# Tuning the band gap of Ta3VO10 (Pm) by pressure

At which pressure does the band gap of Ta3VO10 (Pm) come to 1.538 eV, within 0.006 eV? We answer this with PBEsol calculations in the unnamed code. Runs are available at 0, 2.5, 5 and 10 GPa and at no other setting.

Our first run uses 0 GPa and returns 1.500 eV. The opening run at the edge of the range returns a value below the target. That leaves settings on one side only, and 5 GPa comes next, with a result of 1.539 eV. This falls inside the tolerance, and no further run is needed. From an interpolation between the runs, we estimate that 4.87 GPa gives exactly 1.538 eV.